**Finding the pressure at which InAgMo2O8 (I-4) reaches a given density**

We wish to determine the pressure for which InAgMo2O8 (I-4) has a density of 6.680 g/cm³, allowing a tolerance of 0.050 g/cm³. Each trial is a calculation with PBE, carried out in VASP. Runs may be carried out at 0, 5, 10, 15 and 20 GPa, and at no other settings.

A first calculation at 0 GPa gives a value of 5.893 g/cm³. Because pressure raises the density, a result that is too low tells us on which side of the current setting to look. The next run uses 5 GPa and yields 6.198 g/cm³.

From a linear estimate based on the last two runs, the target should be reached at about 12.9 GPa. The run at 15 GPa, the nearest possible setting, gives 6.678 g/cm³. The result is within the tolerance, so the target of 6.680 g/cm³ is met and no further runs are needed.